Which of 8 films with (100) faces that contain chlorine has a surface energy of 0.191 J/m², within 0.020 J/m²? Candidates were calculated one after another with PET-OMat-S in UPET.

Earlier calculations provide the mean nearest-neighbour distance for every candidate, as given below.

| candidate | crystal structure | film | mean nearest-neighbour distance (Å) |
|---|---|---|---|
| Na4AgCl5(100) | Immm | 4.0 Å | 2.6279 |
| Cs2CdCl4(100) | I4/mmm | 10.8 Å | 2.8755 |
| Al2Ga2P3Cl3(100) | C2 | 5.1 Å | 2.3751 |
| SrBiClO2(100) | Cmcm | 8.5 Å | 2.4178 |
| PrClO(100) | P4/nmm | 4.0 Å | 2.5023 |
| PbSbClO2(100) | Cmcm | 11.4 Å | 2.3094 |
| Na5I2Cl3(100) | C2/m | 12.3 Å | 2.7790 |
| LaClO(100) | P4/nmm | 12.4 Å | 2.5745 |

Guided by earlier results for films with (100) faces that contain chlorine, candidates were chosen on the basis that a larger mean nearest-neighbour distance mostly goes with a lower surface energy among them.

We began with PrClO(100), whose surface energy comes out as 0.417 J/m². Being too high, the value calls for a larger mean nearest-neighbour distance. For Na4AgCl5(100), with 2.6279 Å, the result is 0.186 J/m². Since its value matches the target of 0.191 J/m² within the tolerance, this crystal is the one that was looked for.